For Cd2AsCl (R3m), which biaxial strain in the (0001) plane gives a volume per atom of 29.23 Å³ within 0.03 Å³? Calculations with PET-OMAD-S in UPET 0.3.1 answer this. Results can be obtained only for 0, +0.8, +1.6 and +2.4 %.

We begin at +2.4 % and get 29.68 Å³. The last result was too high. The next step follows because stretching a crystal usually gives it more volume. It is +1.6 %, which gives 29.38 Å³. The last step went the right way but not far enough. Next is 0 %, further on. It gives 29.01 Å³. By a straight line through the last two results, the target lies at about +0.95 %. Closest setting: +0.8 %. It gives 29.24 Å³. The target was 29.23 Å³. This result is within the tolerance, so the search stops.